### Looking for the right maximum zone-centre phonon frequency without LO shift among crystals that contain bismuth

Here the goal is a maximum zone-centre phonon frequency without LO shift of 142.5 cm⁻¹, to within 20.0 cm⁻¹, and the candidates are 10 crystals that contain bismuth. Using SevenNet-0+D3(BJ) in SevenNet, we calculate them one at a time. From previous calculations, the candidates have these values of volume per atom:

```
candidate           volume per atom (Å³)
Bi2Te2Se (R-3m)                   31.659
LiZr2BiO6 (P4/mmm)                14.028
LiBiO3 (R-3c)                     12.333
LiBiO3 (R-3)                      12.483
BiSbTeSe2 (R-3m)                  28.953
Al2BiAs (P-4m2)                   26.740
Bi3SbTe4S2 (Cm)                   30.221
BiSbTe2S (R3m)                    29.769
Ga2InBiO6 (P-3m1)                 12.622
Bi2TeSe (P3m1)                    31.439
```

Past results for crystals that contain bismuth point the way, since a larger volume per atom in these crystals has mostly come with a lower maximum zone-centre phonon frequency without LO shift.

1. First up is Bi3SbTe4S2, and its maximum zone-centre phonon frequency without LO shift is 217.6 cm⁻¹.
2. The result is above the target, so we turn to a crystal with a larger volume per atom, namely Bi2Te2Se (31.659 Å³), which gives 145.8 cm⁻¹.

This is the crystal we were looking for.